The search determines the share of K replaced by Cs at which the density of K2ICl (P4/mmm) reaches 3.330 g/cm³ to within 0.040 g/cm³, using r2SCAN calculations in the unnamed code. Values exist only at 0, 25, 50, 75 and 100 %, with no intermediate settings.

Initially, at 0 %, the value is 2.578 g/cm³.

A value below the target at the outermost setting leaves settings on one side only. The next, 50 %, yields 2.934 g/cm³.

Continuing in the same direction to 100 % gives 3.408 g/cm³.

The runs at 50 % and 100 % enclose the target, and 75 %, lying between them, gives 3.197 g/cm³.

The search finds no suitable setting. Results for 75 % and 100 %, which are neighbours, bracket 3.330 g/cm³ without either falling within the tolerance. Interpolating linearly between them gives about 91 %, while the closest actual setting is 100 %, at 3.408 g/cm³.